The target is a strain normal to the plane of 0.7 % for AlGaO3 (Cm), with a tolerance of 0.1 %. We vary the biaxial strain in the (001) plane and compute each setting with PBEsol in VASP 6.6.1. The setup permits runs at -2, -1, +1 and +2 %. No intermediate or further settings enter the calculation.

At -2 %, the first calculation yields 1.3 %. So far the value is too high. We know that a crystal that is stretched in a plane usually gets thinner across it. The next run therefore uses -1 % and returns 0.6 %.

This is close enough to the target of 0.7 %, and the protocol ends after two runs. We interpolate between the runs and find 0.7 % at about -1.14 %.